Of 11 gallium-doped crystals, which reaches a substitution energy of 5.541 eV (tolerance 0.100 eV)? Each candidate is calculated in turn with PBEsol in VASP 6.6.1.

Distance to the site's neighbours of each candidate, from earlier calculations:

```
candidate,crystal structure,defect,mean distance to neighbours (Å)
Zn3SeS2,Imm2,"Ga-doped, cell of 30 atoms",2.47
Al3Ni,Pmmm,"Ga-doped, cell of 32 atoms",2.76
Co2NiS4,spinel,"Ga-doped, cell of 28 atoms",2.28
Al2Ru,P4/mmm,"Ga-doped, cell of 24 atoms",2.76
RuSi,P2_13,"Ga-doped, cell of 32 atoms",2.72
TiO2,P4_2/mnm,"Ga-doped, +1.2% biaxial strain in the (001) plane, cell of 24 atoms",2.00
Sc3Al2N5,R-3m,"Ga-doped, cell of 40 atoms",2.14
Si3Ge3SnC,Pmm2,"Ga-doped, cell of 32 atoms",2.48
Ti2Zn3Ge3,C2/m,"Ga-doped, cell of 24 atoms",2.80
Ti4As3,I-43d,"Ga-doped, cell of 28 atoms",2.66
Al2AsP,Cm,"Ga-doped, −3.6% biaxial strain in the (11-20) plane, cell of 36 atoms",2.37
```

The choice of candidate relies on earlier results for gallium-doped crystals, in which a larger distance to the site's neighbours mostly came with a lower substitution energy.

First run on Ga-doped Ti4As3: 0.994 eV. A smaller distance to the site's neighbours should raise the result. Candidate Ga-doped TiO2 (2.00 Å) gives 5.548 eV. This crystal is the one sought. Search complete.